To find the biaxial strain in the (001) plane at which NbAs (I4_1md) has a strain normal to the plane of -1.06 % (within 0.30 %), calculations were run with PBEsol using VASP. Within this data set, results can only be looked up at -2.4, -1.2, +1.2 and +2.4 %.

At +2.4 %, the first calculation gives -2.17 %.

Because a crystal that is stretched in a plane usually gets thinner across it, a value that is too low tells us which side to search next. The next setting is -1.2 %, with a result of 1.43 %.

A straight line through the last two runs reaches the target at about +1.3 %. The nearest available setting is +1.2 %, which gives -1.15 %.

Since this falls within the tolerance, the search is complete.

The table below lists all of the runs described above, in the order in which they were made.

```
strain (%)  normal strain (%)
2.4                     -2.17
-1.2                     1.43
1.2                     -1.15
```